The question addressed here is which of 14 crystals of three elements reaches a band gap of 2.7 eV, allowing a deviation of 0.2 eV. Candidates were calculated singly with GLLB-SC in GPAW 26.7.0. All calculations start from structures relaxed with r2SCAN.

For every candidate, the mean atomic mass is known beforehand and given below.

| candidate | structure | mean atomic mass (u) |
|---|---|---|
| Hf3Si3N8 | C2 | 52 |
| Zr3SiO8 | Pmmm | 36 |
| CaHgF4 | P4/mmm | 53 |
| Ga2TeSe2 | P1 | 85 |
| Ga3InAs4 | P-43m | 78 |
| Na2GeO3 | Cmc2_1 | 28 |
| AlGa5P6 | C222 | 47 |
| AlGaS3 | Cc | 39 |
| Mg3ZnTe4 | P-43m | 81 |
| AlGa3O6 | R3 | 33 |
| NaReO4 | I4_1/a | 46 |
| MgCdSe2 | P-6m2 | 74 |
| GeSiC2 | P-4m2 | 31 |
| SrAs2C | R-3m | 62 |

Within crystals of three elements, the mean atomic mass and the band gap have mostly moved in opposite directions in earlier results, those with a higher mean atomic mass having a smaller band gap. The next candidate is chosen accordingly. The first candidate is Zr3SiO8, whose band gap comes out as 3.8 eV. The next candidate is AlGa5P6, selected for its higher mean atomic mass of 47 u, since the previous value was too high. Its result is 2.6 eV. This crystal meets the target within the tolerance and is the one sought.